**A search among crystals of space group Ibam for a chosen effective electron mass**

Which of 11 crystals of space group Ibam has an effective electron mass of 0.490 mₑ, within 0.020 mₑ? The effective electron mass is calculated for one candidate at a time, with PBE in Quantum ESPRESSO 7.5. Earlier calculations give the band gap of each candidate. The table lists them.

| candidate | band gap (eV) |
|---|---|
| Sr2ZnP2 | 0.792 |
| Sr2CdP2 | 1.024 |
| Na2CdAu4S4 | 1.502 |
| Sr2SBr2 | 3.054 |
| K2NaGaP2 | 1.310 |
| Sr2SCl2 | 3.173 |
| Sr2SI2 | 3.133 |
| Ba2SI2 | 2.766 |
| Ba2I2O | 3.091 |
| Sr2HgP2 | 0.451 |
| Sr2I2O | 3.304 |

The choice is guided by earlier results. In crystals of space group Ibam, a larger band gap mostly comes with a smaller effective electron mass.

Candidate one is Sr2I2O. Its calculated effective electron mass is 0.302 mₑ. The value is below the target. Next is Ba2SI2, with a smaller band gap of 2.766 eV. It gives 0.620 mₑ. The linear estimate is a band gap of about 2.986 eV. Nearest among the rest is Sr2SBr2, with 3.054 eV. Its result is 0.384 mₑ. The search ends here without a match. From the results so far and the rule behind the search, the wanted crystal should have a band gap between 2.766 eV and 3.054 eV. None of the untried candidates falls in that range. The closest result came from Sr2SBr2, at 0.384 mₑ.